Finding the strain along [001] under uniaxial stress that gives C (diamond) a chosen density

What strain along [001] under uniaxial stress brings the density of C (diamond) to 3.60 g/cm³? We accept anything within 0.01 g/cm³ and find it with PBE calculations in GPAW. The list of possible settings is short: -3, -2, -1 and 0 %. Nothing outside that list can be run.

Starting at 0 %, we get 3.51 g/cm³.

The result is too low. It helps to recall that stretching a crystal usually lowers its density. Following that, we try −2 %, which gives 3.57 g/cm³.

If we draw a straight line through the last two points, it hits the target near −3.0 %. So we run at −3 %, the closest available setting, and get 3.59 g/cm³.

We can stop here. The run at −3 % gives 3.59 g/cm³, close enough to 3.60 g/cm³, and the search took three runs.